# Finding a target defect formation energy among boron interstitials

I tried to identify which of 11 boron interstitials has a defect formation energy matching 3.2 eV within 0.2 eV. For this I ran PBE calculations in GPAW 26.7.0, one candidate at a time. For each candidate, the maximum shift of a host atom is known from earlier calculations, as shown in the following table.

| candidate | crystal structure | defect | max. shift of a host atom (Å) |
|---|---|---|---|
| TiSi | Pnma | B interstitial, cell of 33 atoms | 0.233 |
| Al12W | Im-3 | B interstitial, cell of 27 atoms | 0.210 |
| Ge | Pm-3m | B interstitial, cell of 33 atoms | 0.069 |
| ZrB2 | P6/mmm | B interstitial, cell of 25 atoms | 0.705 |
| TaP2 | I4/mmm | B interstitial, cell of 28 atoms | 0.207 |
| HfSi | Pnma | B interstitial, cell of 33 atoms | 0.283 |
| MnB2 | P6/mmm | B interstitial, cell of 25 atoms | 0.414 |
| CoSi | P2_13 | B interstitial, cell of 33 atoms | 0.301 |
| B6P | R-3m | B interstitial, cell of 29 atoms | 0.306 |
| ZrNb3C4 | R-3m | B interstitial, cell of 33 atoms | 0.462 |
| Hf3TiC4 | R-3m | B interstitial, cell of 33 atoms | 0.463 |

I chose the next candidate based on earlier results for boron interstitials, where a larger maximum shift of a host atom usually comes with a higher defect formation energy. I began the search with the B interstitial in Al12W and obtained 0.9 eV. The value was too low. I therefore picked the B interstitial in ZrNb3C4, with a larger maximum shift of a host atom of 0.462 Å, and got 3.1 eV. That meets the target of 3.2 eV within the tolerance, so this is the crystal I wanted, found after two runs.